Screening crystals that contain vanadium by density of states near the Fermi level

Here the search runs over 10 crystals that contain vanadium. The aim is a density of states near the Fermi level of 0.811 states/eV per atom, within 0.020 states/eV per atom, and each candidate is calculated separately with PBEsol in VASP. Previous calculations provide the volume per atom for all candidates. They are shown in the table that follows.

| candidate | structure | volume per atom (Å³) |
|---|---|---|
| VNi2Si | Pmc2_1 | 11.5 |
| CaVSi | P4/nmm | 19.7 |
| VW2CN2 | P3m1 | 9.7 |
| Zr2V2ReW | C2/m | 16.8 |
| TaVGe | P4/nmm | 14.9 |
| ScVHg | I4mm | 18.2 |
| V3Ge | P6_3/mmc | 13.2 |
| VMnS2O2 | Pm | 12.8 |
| TaNb3V2C3 | Cm | 12.7 |
| Ta2V2WC5 | R-3m | 10.0 |

Earlier results for crystals that contain vanadium show that those with a larger volume per atom mostly have a higher density of states near the Fermi level. This guides the choice of the next candidate.

First we calculate TaNb3V2C3, which gives 0.404 states/eV per atom. To bring the value up, we move to a larger volume per atom and take Zr2V2ReW, at 16.8 Å³. The calculation gives 0.805 states/eV per atom. This crystal is therefore the one we were looking for.